This search goes through 10 crystals that contain germanium one at a time, calculating the density of states near the Fermi level with PBEsol in GPAW, until one reaches 0.36 states/eV per atom within 0.02 states/eV per atom. The table gives the volume per atom of each candidate, taken from earlier calculations.

\begin{tabular}{lrr}
\hline
candidate & structure & volume per atom (Å³) \\
\hline
Si4GeSn3 & Cmm2 & 25.29 \\
Ir4SiGe & P-6m2 & 13.88 \\
GeSn & Pmma & 28.57 \\
In2CdGeBi4 & I-42m & 35.79 \\
TiPdGe2 & Pmn2\_1 & 15.64 \\
Ni2Pd2SiGe3 & Pm & 14.21 \\
InGe & CsCl type & 21.66 \\
HfRhGe & P-62m & 16.12 \\
SiGe2C & R3m & 15.39 \\
LaAl2Ge2 & P-3m1 & 22.14 \\
\hline
\end{tabular}

Among earlier results for crystals that contain germanium, those with a larger volume per atom mostly have a lower density of states near the Fermi level, which guides the choice here. We began with HfRhGe, which gives 0.66 states/eV per atom. The result is above the target, so we moved to GeSn, whose volume per atom is larger at 28.57 Å³. It gives 0.09 states/eV per atom. From the last two runs, a linear estimate points to a volume per atom of about 22.67 Å³. LaAl2Ge2, with 22.14 Å³, is closest among the rest and yields 0.37 states/eV per atom. This crystal matches the target of 0.36 states/eV per atom, and the search stops.